Among 13 crystals of space group P-3m1, we seek one whose volume per atom equals 22.333 Å³ within 0.500 Å³, evaluating the candidates one after another with PET-OMAD-S in UPET 0.3.1. The mean atomic mass is already known for every candidate and is listed in the table below.

| candidate | mean atomic mass (u) |
|---|---|
| Hf2TiC2N | 73.8 |
| Y3Zn2Tl | 100.3 |
| Mg2GeSe3 | 59.7 |
| Sr2MgH6 | 22.8 |
| ScIn2N3 | 52.8 |
| Ti3RuOs2 | 104.2 |
| LaAl2Ge2 | 67.6 |
| ScGaCu2O4 | 38.2 |
| Zr2NbN3 | 52.9 |
| YScInN3 | 48.5 |
| KInBr2 | 78.4 |
| Zn2BeCu3 | 55.1 |
| InAu2Sn | 156.9 |

Earlier results for crystals of space group P-3m1 show that those with a higher mean atomic mass mostly have a larger volume per atom, and this guided the choice of candidates. We begin with Mg2GeSe3, which gives 20.866 Å³. The value falls short of the target, so the next candidate has a higher mean atomic mass. This is LaAl2Ge2, with 67.6 u, and it gives 21.949 Å³. This crystal therefore meets the target of 22.333 Å³, which completes the search after two runs.